The density of Cs2AlGaS4 (C2) is to reach 3.31 g/cm³, within 0.01 g/cm³, by a suitable choice of biaxial strain in the (001) plane. Calculations with r2SCAN in GPAW 26.7.0 find it. Runs are possible only at -2.4, -1.2, 0, +1.2 and +2.4 %.

At 0 %, the first run gives 3.24 g/cm³. With the value too low and given that stretching a crystal usually lowers its density, the search moves to -1.2 %. Result: 3.31 g/cm³. This is within the tolerance, and the search stops here, after two runs.